Search over biaxial strain in the (010) plane for a specified volume per atom of SiGeSnO6 (P1)

This entry records a search for the biaxial strain in the (010) plane at which SiGeSnO6 (P1) has a volume per atom of 14.641 Å³, to within 0.020 Å³. All runs use PBEsol in VASP 6.6.1. Only the settings 0, +0.8, +1.6 and +2.4 % were available for the calculations.

At 0 %, the result was 14.401 Å³. It is known that stretching a crystal usually gives it more volume. As the present value is too low, the search moved to +0.8 %, which gave 14.521 Å³. The last two results, joined by a straight line, indicate roughly +1.60 %. At +1.6 %, the closest setting, the result was 14.633 Å³. This result falls within the accepted tolerance around the target of 14.641 Å³. No further setting was tested.

The following table lists the runs in the order of their execution.

```
strain (%)  volume per atom (Å³)
0                         14.401
0.8                       14.521
1.6                       14.633
```